A target effective hole mass among crystals that contain indium

One candidate at a time, RPBE runs in SIESTA look for a crystal among 10 crystals that contain indium with an effective hole mass of 2.539 mₑ, within 0.090 mₑ. The band gap of every candidate is known from earlier calculations and listed below.

| candidate | band gap (eV) |
|---|---|
| Al6InSb7 (R3m) | 0.66 |
| ScAl2InO6 (R3) | 3.14 |
| AlIn3N4 (Cm) | 0.34 |
| AlInO3 (R3c) | 2.05 |
| AlGaInN3 (Imm2) | 1.00 |
| Al3InO6 (R3) | 3.27 |
| AlInAs2 (R3m) | 0.31 |
| Al2GaInO6 (R3) | 2.70 |
| La2InBiO6 (P-6m2) | 1.44 |
| AlGaInP3 (P3m1) | 1.04 |

For crystals that contain indium, earlier results suggest that the effective hole mass is mostly larger where the band gap is larger, so the choice follows the band gap.

First candidate: AlGaInN3, with an effective hole mass of 0.555 mₑ.

Since the result falls short of the target, the next candidate is chosen with a larger band gap. This is ScAl2InO6, with a band gap of 3.14 eV, and its calculation yields 2.259 mₑ.

The result is too low. Next comes Al3InO6, whose band gap is larger (3.27 eV). It gives 2.518 mₑ.

With this result the search has found its crystal, after three runs.